We determine the pressure at which the minimum direct gap of GaAs (zinc blende) reaches 2.15 eV to within 0.02 eV, using PBE0 calculations in VASP. All structures had been optimised with PBEsol before the present calculations. The settings considered here are limited to 0, 1, 2 and 3 GPa.

The first calculation, at 3 GPa, gives 2.27 eV. With the extreme setting yielding an excessive value in the first run, the remaining candidates all lie on a single side. The subsequent calculation at 1 GPa returns 2.05 eV. A linear estimate based on the last two runs places the target near 1.9 GPa. The closest setting available is 2 GPa, which yields 2.16 eV. As this matches 2.15 eV within the tolerance, the procedure is complete after three runs.